Using MACE-MPA-0+D3(BJ) in MACE, we seek the strain along [001] under uniaxial stress for which the volume per atom of MgMoH2O5 (P-1) comes to 12.14 Å³, allowing a tolerance of 0.01 Å³. Because the runs could be performed only at -1, 0, +1 and +2 %, the search for the wanted value is restricted to these settings.

The search opens with a run at −1 %, which gives 12.07 Å³.

The value so far was too low. Because stretching a crystal usually gives it more volume, the next run used 0 %, which gave 12.14 Å³. The result falls within the tolerance, which ends the search after two runs.